Search over pressure for Mg (hcp): the mean nearest-neighbour distance should come to 3.017 Å within 0.008 Å. Calculations: PBEsol, the unnamed code. Calculations can be done at 0, 2, 4, 6 and 8 GPa only.

Run 1 at 0 GPa yields 3.149 Å. The value so far is too high. Since pressure usually brings the atoms closer together, the next setting is 2 GPa, which gives 3.098 Å. A straight line through the last two runs reaches the target at about 5.2 GPa. Nearest available setting: 6 GPa, giving 3.020 Å. That is near enough to 3.017 Å, so the search ends after three runs.